Using PBE in CP2K 2026.2, I looked for the biaxial strain in the (0001) plane at which the Fermi velocity of LiNiO2 (R-3m) equals 1.541 ×10⁵ m/s to within 0.005 ×10⁵ m/s. The settings available to me were limited to 0, +1.2, +2.4 and +3.6 %.

My first run, at +2.4 %, gives 1.564 ×10⁵ m/s. The result is too high, and I do not yet know which way to turn. At +3.6 %, I get 1.541 ×10⁵ m/s. This is within the tolerance, so the search is over.